**Finding a target volume per atom among crystals of space group P1 that contain sulfur**

We search 14 crystals of space group P1 that contain sulfur for a volume per atom of 18.82 Å³ within 0.60 Å³, running PBEsol in VASP for one candidate after another.

The table below lists the known mean atomic mass for every candidate.

| candidate | mean atomic mass (u) |
|---|---|
| ZnCu2SnSe2S2 | 66.7 |
| KNa3H4S4 | 20.0 |
| Hg4TeSeS2 | 134.1 |
| Ga3InS6 | 51.6 |
| Ge2SnS2O4 | 43.6 |
| Sn7PbTe4Se2S2 | 110.7 |
| Li4H4SeSO10 | 15.1 |
| Zn2CdSe2S | 72.2 |
| Pd4TeSe4S3 | 80.4 |
| In4Cu4TeSe3S4 | 75.4 |
| BeAg2SiS4 | 47.6 |
| BPSO3 | 20.3 |
| La8Se7SO4 | 88.0 |
| Li4C2S5O | 19.0 |

Among crystals of space group P1 that contain sulfur, a higher mean atomic mass has mostly gone with a larger volume per atom in earlier results. The search uses this to pick candidates.

For In4Cu4TeSe3S4, the first candidate, the calculated volume per atom is 22.96 Å³. Above the target, so the search turns to a lower mean atomic mass. Ge2SnS2O4, at 43.6 u, yields 17.57 Å³. The last two results, on a straight line, reach the target at a mean atomic mass of about 51.0 u. We take Ga3InS6 (51.6 u), the nearest remaining, and get 22.16 Å³. A linear estimate from the last two results points to a mean atomic mass near 45.8 u. The closest remaining candidate is BeAg2SiS4, at 47.6 u, with a result of 18.62 Å³. This crystal matches the target of 18.82 Å³, and the search ends after four runs.